Choice of the thickness of a film with (100) faces for a wanted band gap in MgSiO3 (C2/m)

The task is set for MgSiO3 (C2/m). At which thickness of a film with (100) faces does its band gap come to 2.844 eV, within 0.020 eV? Calculations with WC in SIESTA are used to answer this. A separate method, PBEsol, was used earlier to relax the structures. The runs are limited to 5.2, 10.3, 15.5 and 20.7 Å.

The first run is made at 15.5 Å. It gives 3.172 eV.

Too high a value is obtained. One run does not show the direction. A second run is therefore made at 5.2 Å, with 2.832 eV.

With this, the tolerance is met after two runs. No further runs are made.